In this example we had 10 crystals of space group P3m1 and wanted to find one with a volume per atom of 26.25 Å³, within 0.40 Å³. We calculated the volume per atom with PBE+D3(BJ) in CP2K 2026.2, one candidate at a time. We already had the mean atomic mass of all candidates, as shown in the table below.

| candidate | mean atomic mass (u) |
|---|---|
| Al3CuAg | 50.47 |
| Cu2SeS | 59.53 |
| Cd2AsCl | 83.80 |
| ZnCdSe2 | 83.93 |
| Cu6Te2Se3S | 75.45 |
| Sn4Se3S5 | 72.67 |
| Al4Te2SeS | 59.27 |
| GaInAs2 | 83.60 |
| Bi5SbSe6 | 136.71 |
| GaAlAs2 | 61.64 |

Among crystals of space group P3m1, a higher mean atomic mass had mostly gone together with a larger volume per atom in earlier results. This pattern helped us decide which candidate to try. The search started with Sn4Se3S5. The calculation gave 23.79 Å³. We were below the target. Following the rule of thumb, we tried Cd2AsCl, whose mean atomic mass of 83.80 u is higher. The result was 29.28 Å³. From a linear estimate through the last two points, the target lay near a mean atomic mass of 77.66 u. The nearest candidate left was Cu6Te2Se3S, with 75.45 u. Its result was 20.57 Å³. The last two results defined a straight line, which met the target at a mean atomic mass of about 80.90 u. We chose GaInAs2 (83.60 u) as the closest match and obtained 25.91 Å³. Since this matched the target of 26.25 Å³ closely enough, we had found the crystal we wanted.